# Screening crystals of space group Pmm2 that contain oxygen by band gap

We search 14 crystals of space group Pmm2 that contain oxygen for a band gap of 1.6 eV, within 0.1 eV. Candidates are calculated one by one with PBE in the unnamed plane-wave code.

From earlier calculations, the candidates have these formation energies:

| candidate | formation energy (eV/atom) |
|---|---|
| Zr3NbO8 | −3.10 |
| KLaZr2O6 | −3.18 |
| Sr2ZrTiO6 | −3.18 |
| Ba2TiSnO6 | −2.63 |
| SrHf2PbO6 | −2.90 |
| WMoO6 | −2.04 |
| VSn11O24 | −1.53 |
| HfSnPb2O6 | −1.92 |
| KLaTi2O6 | −3.04 |
| Zr2HfSnO8 | −2.91 |
| ZrTiSn2O6 | −2.34 |
| HfTiPb2O6 | −2.40 |
| KLaHf2O6 | −3.23 |
| SrSn2PbO6 | −1.75 |

In crystals of space group Pmm2 that contain oxygen, a higher formation energy tends to come with a smaller band gap. Earlier results show this, and it steers the next pick.

KLaTi2O6 is tried first. Its band gap is 2.2 eV.

That is too high. So we take a crystal with a higher formation energy: SrHf2PbO6, at −2.90 eV/atom. It gives 3.3 eV.

The rule of thumb failed for SrHf2PbO6. Its result is further from the target, so formation energy is not the whole story. The search continues. We need to come down, so we choose WMoO6, whose formation energy is higher, at −2.04 eV/atom. This gives 0.2 eV.

A straight line through the last two results puts the target at a formation energy of about −2.43 eV/atom. The closest remaining candidate is HfTiPb2O6, at −2.40 eV/atom. It gives 2.4 eV.

With a straight line through the last two results, we expect the target near a formation energy of −2.27 eV/atom. We take ZrTiSn2O6 (−2.34 eV/atom) and get 1.6 eV.

So this crystal is the one. The search took five runs.